Picking one of the crystals of space group I4/mmm that contain palladium by its elastic constant C44

I was looking for one among 10 crystals of space group I4/mmm that contain palladium with an elastic constant C44 of 86.17 GPa, to within 4.00 GPa. Each candidate was calculated in turn in MACE 0.3.16 using MACE-MPA-0. The formation energy of each candidate was already known from earlier calculations:

\begin{tabular}{lr}
\hline
candidate & formation energy (eV/atom) \\
\hline
Pd8Mo & -0.09 \\
Ni2PdSi6 & -0.29 \\
SrGa2Pd2 & -0.73 \\
Co4Pd & 0.05 \\
FeCo2Pd2 & 0.02 \\
FeNi2Pd & -0.04 \\
CuPdSn & -0.28 \\
Ba2PdPbO4 & -1.75 \\
Nb3Pd4 & -0.31 \\
TaPd3 & -0.49 \\
\hline
\end{tabular}

In earlier results for crystals of space group I4/mmm that contain palladium, the elastic constant C44 was mostly higher when the formation energy was higher, which I used to pick the next candidate.

The first candidate was FeCo2Pd2, and its elastic constant C44 came out as 100.87 GPa. That was too high, so I took a crystal with a lower formation energy next: Pd8Mo, with a formation energy of -0.09 eV/atom. It gave 90.52 GPa. The result was above the target, so the next candidate needed a lower formation energy. I chose CuPdSn (-0.28 eV/atom), which gave 35.93 GPa. After three runs, I stopped the search with nothing found. The target was 86.17 GPa. The results and the search rule put the wanted formation energy between -0.28 eV/atom and -0.09 eV/atom, and no candidate left untried had a formation energy there. The nearest we got was Pd8Mo, with 90.52 GPa.